The task: find, among 10 crystals that contain lanthanum, one with a mean nearest-neighbour distance of 2.17 Å, to within 0.04 Å. Each candidate is calculated separately with PBEsol in VASP 6.6.1.

The mean atomic mass is already known for each candidate. The table lists it.

| candidate | mean atomic mass (u) |
|---|---|
| LaP (NiAs type) | 84.9 |
| La2AlGaO6 (P4/mbm) | 47.1 |
| LaHfNO2 (Pmma) | 72.7 |
| KLaMg2O4 (P4/mmm) | 36.3 |
| KLaZrBiO6 (F-43m) | 57.4 |
| La3AgAu2O6 (C2/m) | 84.5 |
| LaYAl6 (P-6m2) | 48.7 |
| LaSc (P4/mmm) | 91.9 |
| LaMgAg2 (Heusler) | 94.7 |
| LaCeO3 (P3m1) | 65.4 |

Earlier results for crystals that contain lanthanum give a useful rule. A higher mean atomic mass mostly comes with a larger mean nearest-neighbour distance. So the mean atomic mass guides the choice.

First candidate: LaMgAg2. Result: 3.09 Å.

Above the target. Next candidate: KLaZrBiO6, with a lower mean atomic mass of 57.4 u. Result: 2.25 Å.

A straight line through the last two results puts the target at a mean atomic mass of about 53.8 u. Of the remaining candidates, LaYAl6 comes nearest (48.7 u). It gives 2.85 Å.

This is further from the target, not closer. So mean atomic mass does not explain everything. The search continues after LaYAl6. Since the result is too high, we choose a crystal with a lower mean atomic mass. This is KLaMg2O4, at 36.3 u. Its result is 2.19 Å.

This crystal meets the target of 2.17 Å. The search ends after four runs.